In this example, runs with r2SCAN+D3(BJ) in VASP 6.6.1 are made at different settings of pressure until the volume per atom of Na2La2SbCl5 (I4/mmm) lies within 0.10 Å³ of 32.93 Å³. The admissible settings are 0, 0.5, 1 and 2 GPa, and no values between them are computed.

We begin at 0 GPa, which yields 33.70 Å³.
The current value is too high, and pressure lowers the volume per atom. Accordingly, 0.5 GPa is chosen next. It gives 32.90 Å³.
This is within the tolerance, so the search ends.